Question: at which biaxial strain in the (010) plane does Al2Ga2InP5 (Imm2) reach a density of 3.51 g/cm³, to within 0.01 g/cm³? The answer comes from PET-OMat-S calculations run in UPET. Keep in mind that results exist only at -3.6, -2.4, -1.2 and 0 %.

At -1.2 %, the first result is 3.57 g/cm³.

So far the result is too high. We know that stretching a crystal usually lowers its density, so the search moves to 0 %. That run gives 3.51 g/cm³. This is close enough to the target of 3.51 g/cm³, and the search ends after two runs.